### Value of pressure giving a required mean nearest-neighbour distance for NiCu (R-3m)

The mean nearest-neighbour distance of NiCu (R-3m) is to reach 2.5081 Å, within 0.0010 Å, by choice of the pressure. Runs use PBE in VASP. No settings other than 0, 1.5, 3 and 4.5 GPa are available for runs.

The search starts at 0 GPa, with a result of 2.5157 Å.

The value so far is too high. Since pressure usually brings the atoms closer together, the next run uses 3 GPa, which gives 2.5016 Å.

By a straight line through the last two runs, the target lies near 1.6 GPa. At 1.5 GPa, the nearest available setting, the result is 2.5085 Å.

This is within the tolerance. The search is complete after three runs.